### Which of the crystals of four elements reaches a target band gap

Using PBEsol in FLEUR MaX-R8.1, we calculate the band gap of 9 crystals of four elements one after another until one reaches 0.828 eV within 0.100 eV. All crystal structures are relaxed beforehand with LDA. The table collects the mean atomic mass of the candidates, which we know before starting.

```
candidate,mean atomic mass (u)
TaCrWC (P-3m1),107.20
CoNiCuPt (Pmmm),94.06
BaSrPt2As2 (P-3m1),127.49
Ca2ZrSnO6 (P4/mmm),38.61
Sc2AlInO6 (R3),32.77
KLaTi2O6 (P4/mmm),36.97
ZnHg3Pt3Sn (Pmm2),171.39
CoNi4Pt2Ru (Pmmm),98.12
ZrGe2SnO6 (P4/mmm),45.12
```

Among crystals of four elements, a higher mean atomic mass mostly goes with a smaller band gap in earlier results. We use this trend to choose the next candidate.

1. The first candidate, TaCrWC, gives 0.000 eV.
2. To bring the value up, we select CoNiCuPt, whose mean atomic mass of 94.06 u is lower, and obtain 0.000 eV.
3. This is too low, so we turn to a crystal with a lower mean atomic mass: ZrGe2SnO6, with 45.12 u, gives 1.599 eV.

Search terminated without result. From the results so far and the search rule, the sought crystal should have a mean atomic mass between 45.12 u and 94.06 u. None of the untried candidates falls in this interval. Closest value obtained: 1.599 eV, for ZrGe2SnO6.